At which pressure does the volume per atom of HfSi4GeO12 (C2) reach 11.30 Å³, within 0.20 Å³? We answer this with PBEsol calculations in GPAW 26.7.0. Runs are only possible at the following settings: 0, 3, 6 and 9 GPa.

We start at 0 GPa, which gives 14.10 Å³. It is well established that pressure lowers the volume per atom. With the current value too high, the sensible next choice is 6 GPa, and it yields 11.70 Å³.

The step helped, though not enough. Continuing to 9 GPa gives 10.80 Å³. The target of 11.30 Å³ falls in the gap between two neighbouring settings, 6 GPa and 9 GPa. Since neither result is within the tolerance, there is no setting to report. The best available is 6 GPa, which gives 11.70 Å³, and a linear estimate between the two places the target at about 7.3 GPa.